I go through 8 films that contain zinc one by one, calculating the ionisation energy with PW91 in SIESTA 5.4.2, until one is within 0.100 eV of 7.667 eV. I did not relax the structures with the method used for these numbers. They were relaxed with PBE first.

Table of band gap for the candidates, taken from earlier calculations:

| candidate | crystal structure | film | band gap (eV) |
|---|---|---|---|
| CaZn2As2(10-11) | P-3m1 | 12.9 Å | 0.93 |
| ZnSiN2(11-20) | R3m | 9.3 Å | 1.22 |
| Mg5ZnO6(100) | C2/m | 13.6 Å | 1.78 |
| MgZn2SeS2(11-20) | P3m1 | 5.9 Å | 2.74 |
| ZnWO4(001) | P2/c | 5.0 Å | 3.81 |
| ZnP2O6(001) | C2/c | 9.5 Å | 2.48 |
| Zn5SeS4(11-20) | R3m | 3.9 Å | 3.18 |
| ZnBeO2(11-20) | P3m1 | 8.9 Å | 2.56 |

In earlier results for films that contain zinc, band gaps and ionisation energies mostly rise together, a larger band gap with a higher ionisation energy. That guides which candidate I try.

I start with Mg5ZnO6(100): 4.189 eV. Too low, so next a crystal with a larger band gap: ZnWO4(001), at 3.81 eV. It gives 7.679 eV. This crystal meets the target of 7.667 eV, and the search is over.